I want to find the biaxial strain in the (11-20) plane at which LiO (P6_3/mmc) has an in-plane stress of 4.3 GPa, within 0.5 GPa. For this I use PBEsol in Quantum ESPRESSO 7.5. Keep in mind that the only settings I am able to compute are -3, -1.5, +1.5 and +3 %.

The first run, at -3 %, gives -6.1 GPa.

The current result is too low. I use the fact that more stretching needs more tensile stress, so -1.5 % is the natural next step. It gives -2.8 GPa.

If the value changed linearly, the target would be reached at about +1.7 %. The closest available setting is +1.5 %. It gives 2.4 GPa.

A straight line through the last two runs reaches the target at about +2.6 %. The nearest setting available is +3 %, which gives 4.4 GPa.

The result lies within the tolerance of the target, so I am done after four runs.